Which biaxial strain in the (010) plane gives MgCd5S6 (Cm) a mean nearest-neighbour distance of 2.491 Å, to within 0.001 Å? This is determined by calculations with PET-MAD-S 1.6+D3(BJ) in UPET. The available settings are -3.6, -2.4, -1.2 and 0 %, and runs at any other setting are not possible.

At -2.4 %, the result is 2.473 Å. The current value is too low. Since stretching a crystal usually moves its atoms apart, the next run uses 0 %, which gives 2.491 Å. That meets the target of 2.491 Å. Search complete.